Which of 12 crystals of space group Pm has a lattice parameter b of 4.565 Å, within 0.020 Å? The lattice parameter b is calculated for one candidate at a time with Stillinger-Weber in LAMMPS.

The mean atomic mass of each candidate is already known:

\begin{tabular}{lr}
\hline
candidate & mean atomic mass (u) \\
\hline
Zn5HgS6 & 60 \\
Zn2Hg2SeS3 & 88 \\
ZnCd3Te2SeS & 96 \\
Zn5HgTe6 & 108 \\
Zn4CdHgS6 & 64 \\
Zn3CdSe2S2 & 66 \\
ZnCd2Te3 & 112 \\
Cd5Hg3Te8 & 137 \\
Zn2Hg4Te3Se3 & 129 \\
Cd3HgSeS3 & 89 \\
Zn5HgSe6 & 83 \\
Zn2Hg2Te3S & 118 \\
\hline
\end{tabular}

The choice is guided by earlier results for crystals of space group Pm, in which the lattice parameter b is mostly larger where the mean atomic mass is higher.

Zn5HgSe6 is taken first and gives 4.054 Å.

Since the value is too low, Cd5Hg3Te8 follows, with its higher mean atomic mass of 137 u. The result is 4.576 Å.

This crystal meets the criterion, and the search concludes after two runs.